Question: which of the 12 crystals of two elements has a mean nearest-neighbour distance of 2.7162 Å, within 0.0300 Å? I calculate the mean nearest-neighbour distance with PET-OMat-S in UPET, one candidate at a time.

For all candidates the mean atomic mass is known beforehand, as listed here:

\begin{tabular}{lrr}
\hline
candidate & structure & mean atomic mass (u) \\
\hline
Zr7V & P-6m2 & 86 \\
ErP & rock salt & 99 \\
WMo & Cmm2 & 140 \\
HfO2 & P3\_121 & 70 \\
NiS & P6\_3/mmc & 45 \\
Li2Pt3 & R-3m & 120 \\
NiAg2 & Immm & 91 \\
CoGe2 & rutile & 68 \\
AlFe2 & P6/mmm & 46 \\
InAu & Cmmm & 156 \\
NbN & I4\_1md & 53 \\
FeSn & P2\_13 & 87 \\
\hline
\end{tabular}

I go by a trend from earlier results for crystals of two elements: the ones with a higher mean atomic mass mostly also have a larger mean nearest-neighbour distance.

I start with Li2Pt3: 2.6246 Å. Below target, so I go to WMo, with a higher mean atomic mass of 140 u, and get 2.7447 Å. This is the crystal I was looking for, and the search ends after two runs.